## Formation energy across crystals of space group Amm2: searching for a target value

The question is which of 12 crystals of space group Amm2 has a formation energy of -1.3926 eV/atom, within 0.0600 eV/atom. The formation energy is calculated with r2SCAN in GPAW 26.7.0, one candidate at a time. For each candidate the mean atomic mass is already available:

```
candidate       mean atomic mass (u)
Na2AlGaF8                      24.56
Al2In4B2Sb3As5                 79.67
Ti2NbCN2                       38.11
Ni2Pd3PtSi3                    79.55
Ti2Mo2Si5Ge3                   53.83
Cs5KS6                         74.67
Ni2Pd4Ge3                      84.55
Nb2Mo2Si5Ge3                   61.34
HfWSi4                         79.11
ScCuSn2O6                      44.19
K6SbPTe8                       88.01
Mg3CdSeS3                      45.06
```

Looking at earlier results for crystals of space group Amm2, the ones with a higher mean atomic mass mostly show a higher formation energy, so the mean atomic mass serves as a guide in the choice.

1. The first candidate is Cs5KS6, and its formation energy comes out at -1.1436 eV/atom.
2. The result is above the target, so I moved to a crystal with a lower mean atomic mass, namely Nb2Mo2Si5Ge3 (61.34 u). That gives -0.3157 eV/atom.
3. That goes against the rule of thumb: Nb2Mo2Si5Ge3 is further from the target, so the mean atomic mass alone doesn't decide it. To bring the value down, the next candidate needs a lower mean atomic mass. That is Ti2NbCN2, with 38.11 u, which gives -1.4573 eV/atom.
4. Drawing a straight line through the last two points, the target sits near a mean atomic mass of 39.43 u. The closest remaining crystal is ScCuSn2O6, at 44.19 u, which gives -1.7421 eV/atom.
5. Contrary to the rule of thumb, ScCuSn2O6 ends up further from the target, so other things besides the mean atomic mass matter. To bring the value up, the next candidate needs a higher mean atomic mass. That is Ti2Mo2Si5Ge3, with 53.83 u, which gives -0.2947 eV/atom.
6. A linear estimate from the last two results suggests a mean atomic mass of about 46.52 u. Among those left, Mg3CdSeS3 is closest with 45.06 u. Its result is -1.4106 eV/atom.

So this crystal is the one, found after six runs.